The question is which of 14 crystals that contain germanium has an effective electron mass of 0.705 mₑ, within 0.030 mₑ. The effective electron mass is calculated with vdW-DF-cx in SIESTA, one candidate at a time.

Earlier calculations give the minimum direct gap of each candidate, listed in the table below.

```
candidate,minimum direct gap (eV)
MgGeO2 (P4mm),2.025
CaMgGe (half-Heusler),1.370
Sc4GeTe7 (P-3m1),1.008
MgGa2GeN4 (I-4),1.840
Sc2HfGeO7 (Cm),4.489
ZnGeO2 (P4/nmm),1.716
Si2GeO6 (C222),4.350
GeBi4Te7 (P-3m1),0.431
MgGeO2 (Cmc2_1),2.312
ZnGeO2 (Cmc2_1),2.034
Ge2PbTe3 (Immm),0.547
HfZn4Si2GeN8 (P1),2.939
MgAl2GeN4 (I-4),2.893
MgCdGeSnO6 (R3),1.273
```

Earlier results show a trend among crystals that contain germanium: the minimum direct gap and the effective electron mass mostly rise together, so a larger minimum direct gap points to a larger effective electron mass. The candidates are chosen accordingly.

First, ZnGeO2 (P4/nmm) is calculated, giving an effective electron mass of 0.485 mₑ. Since the result falls short of the target, the next choice is MgGeO2 (Cmc2_1), whose minimum direct gap of 2.312 eV is larger. It yields 0.418 mₑ. With MgGeO2 (Cmc2_1), the result moved the wrong way, a sign that the minimum direct gap does not determine everything. The search proceeds nonetheless. A value that is too low calls for a larger minimum direct gap, so HfZn4Si2GeN8, whose minimum direct gap is 2.939 eV, is calculated next, giving 0.302 mₑ. HfZn4Si2GeN8 does not follow the rule of thumb, since its result lies further from the target. Factors besides the minimum direct gap play a part, and the search continues. A value that is too low calls for a larger minimum direct gap, so Si2GeO6, whose minimum direct gap is 4.350 eV, is calculated next, giving 0.702 mₑ. This is the crystal sought, and the search ends.